Which of 11 crystals that contain magnesium has a transverse speed of sound of 3.952 km/s, within 0.090 km/s? We answer this by calculating the transverse speed of sound of one candidate after another with PBE in GPAW.

Earlier calculations provide the volume per atom of each candidate, listed as follows.

```
candidate     structure  volume per atom (Å³)
Mg3Sb2            P-3m1                26.512
MgAuSn     half-Heusler                22.929
MgZnSe2          Pmc2_1                25.245
Mg2GeO4           P-3m1                11.451
MgZnBeTe3          P3m1                28.658
MgCdTe2             R3m                35.101
MgTiO3              R3c                10.509
Mg3As2            P-3m1                21.591
MgHgTeSe            R3m                32.286
MgZnIn4O8         F-43m                13.173
Mg3Bi2            P-3m1                28.519
```

Among crystals that contain magnesium, a larger volume per atom mostly goes with a lower transverse speed of sound, according to earlier results. The search uses this trend.

The first candidate is MgCdTe2, with a calculated transverse speed of sound of 1.688 km/s.

Being below the target, the result calls for a smaller volume per atom. The next candidate, MgZnIn4O8 at 13.173 Å³, gives 3.097 km/s.

To raise the result, we select MgTiO3, with a smaller volume per atom of 10.509 Å³. Its value is 4.503 km/s.

The linear estimate from the last two results places the target near a volume per atom of 11.553 Å³. The closest remaining candidate is Mg2GeO4, at 11.451 Å³, which yields 3.894 km/s.

The search is thus complete after four runs, with this crystal as the result.